**Tuning the lattice parameter c of ReTeS (P-6m2) by varying the pressure**

For ReTeS (P-6m2), which pressure gives a lattice parameter c of 12.1257 Å, to within 0.0300 Å? Calculations with PBE+D3(BJ), run in VASP 6.6.1, will tell us. Calculations can only be run at the following settings: 0, 2, 4, 6 and 8 GPa.

The first calculation is made at 6 GPa and gives 12.2231 Å. Our value is too high. It is known that pressure usually shortens the lattice parameters, so the search continues with 8 GPa. This gives 12.1341 Å. The target of 12.1257 Å is met within the tolerance, and the search ends here.